### A search over the biaxial strain in the (110) plane for the in-plane stress of AuPt (P4/mmm)

This section determines the biaxial strain in the (110) plane for which AuPt (P4/mmm) attains an in-plane stress of 0.569 GPa, to within 0.080 GPa, using PBE calculations in SIESTA. Runs can be carried out only at -1, -0.5, +0.5 and +1 %, so the answer has to be found among these settings.

As a starting point, a run at -0.5 % yields -0.481 GPa.

More stretching needs more tensile stress, as is known from physics. With the current value too low, this fixes the side on which the next setting lies, and +1 % was therefore run. Its result was 0.564 GPa.

This is within the tolerance, and the search ends here after two runs.